From a set of 10 crystals of space group P4/mmm, a crystal with a maximum zone-centre phonon frequency without LO shift of 134 cm⁻¹ (tolerance 20 cm⁻¹) is sought. The calculations are carried out with PET-OMAD-S in UPET, for one candidate at a time. The following table lists the mean nearest-neighbour distance of the candidates, taken from previous calculations.

| candidate | mean nearest-neighbour distance (Å) |
|---|---|
| InAg6Au | 2.8776 |
| ZrHfCN | 2.2900 |
| TiRu2Mo | 2.6144 |
| ZrMoN2 | 2.2038 |
| LiAuSe | 2.4817 |
| LiCdPt6 | 2.7094 |
| CsHgIBr2 | 3.0502 |
| HfTaCN | 2.2288 |
| Sr2TiSnO6 | 2.1201 |
| Ga2CoRu | 2.5163 |

In earlier results for crystals of space group P4/mmm, those with a larger mean nearest-neighbour distance have, for the most part, a lower maximum zone-centre phonon frequency without LO shift. The selection of candidates takes this into account.

1. LiCdPt6 is taken as the starting candidate, and its maximum zone-centre phonon frequency without LO shift is found to be 391 cm⁻¹.
2. Too high, so CsHgIBr2 is tried next, with a larger mean nearest-neighbour distance of 3.0502 Å. Its result is 142 cm⁻¹.

The deviation from the target is within the tolerance, which identifies this crystal as the one sought.